Using SevenNet-l3i5 in SevenNet 0.13.0, the maximum zone-centre vibration frequency of B2SeC (single layer) is calculated at several values of the share of Se replaced by S until it comes to 814.0 cm⁻¹, within 8.0 cm⁻¹. Possible runs are restricted to the settings 0, 33.3, 66.7 and 100 %.

Starting at 33.3 %, the value comes out as 930.0 cm⁻¹. That is higher than wanted, but from one run the direction is unclear. A run at 66.7 % gives 875.7 cm⁻¹. The value came closer but is still short of the target, so we continue to 100 % and get 816.5 cm⁻¹. This is within the tolerance, so the search stops here.